**Matching a wanted volume per atom within a set of crystals of three elements**

We now ask which of 12 crystals of three elements has a volume per atom of 16.797 Å³, within 0.700 Å³. The volume per atom is calculated with LDA in CP2K, one candidate at a time.

For every candidate the mean atomic mass is known in advance, as listed below.

| candidate | structure | mean atomic mass (u) |
|---|---|---|
| MoTeSe | Pm | 100.8 |
| SnPb3Se4 | P4mm | 132.0 |
| Al4As3P | Pm-3m | 45.5 |
| Cd2TeSe | P3m1 | 107.8 |
| HgGeO3 | R32 | 64.2 |
| MoTeSe | P6_3mc | 100.8 |
| Ge4TeS3 | R-3m | 64.3 |
| Ga2InP3 | P3m1 | 57.9 |
| B5P3N2 | R3m | 17.5 |
| SnPb3S4 | Cmmm | 108.6 |
| In8As5P3 | Amm2 | 86.6 |
| Zr4Sb4C | I4/mmm | 96.0 |

In earlier results for crystals of three elements, crystals whose mean atomic mass is higher mostly have a volume per atom that is larger. This gives us a reasonable order in which to try the candidates.

Our starting candidate is MoTeSe (Pm). Its volume per atom turns out to be 22.626 Å³.

That lies above the target, so we look for a lower mean atomic mass. The choice is Ge4TeS3, whose mean atomic mass is 64.3 u, and the result is 20.158 Å³.

Since the value is too high, the next candidate should have a lower mean atomic mass. We take Al4As3P, with 45.5 u, which gives 17.218 Å³.

The result lies within the tolerance, which makes this the crystal sought. No further candidates need to be checked.